## Target volume per atom of Cr6CdGe (Pm-3) and the corresponding biaxial strain in the (001) plane

For Cr6CdGe (Pm-3), the biaxial strain in the (001) plane that brings the volume per atom to 12.63 Å³ within 0.03 Å³ was sought through calculations with PBEsol in VASP 6.6.1. No settings other than -1.6, -0.8, 0, +0.8 and +1.6 % can be used in the calculations.

Initially, a value of 12.41 Å³ was obtained at 0 %.
The result up to this point was too low. This, together with the fact that stretching a crystal usually gives it more volume, led to +1.6 % being calculated next, and 12.68 Å³ was obtained.
The results at 0 % and +1.6 % bracket the target. At +0.8 %, between them, 12.55 Å³ was obtained.
No setting was found to meet the target. Results for +0.8 % and +1.6 %, which are adjacent among the available settings, enclose 12.63 Å³, yet both lie outside the tolerance. Linear interpolation places the target near +1.29 %. The closest result, 12.68 Å³, was obtained for +1.6 %.